Which pressure gives ZnO (zinc blende) a band gap of 2.068 eV? We accept results within 0.010 eV. The calculations use VASP with G0W0@PBEsol. The structures used here come from an earlier relaxation with PBEsol. The available settings are 0, 5, 10 and 15 GPa. Runs at any other setting are not possible.

Our first calculation is at 0 GPa. It yields 1.826 eV. The first run already sat at an end of the range and came out too low. So the search can only move in one direction. We try 10 GPa next. It gives 1.997 eV. A linear estimate puts the target at about 14.2 GPa. We choose the nearest setting, 15 GPa. The run gives 2.071 eV. This is close enough to 2.068 eV. The search ends after three runs.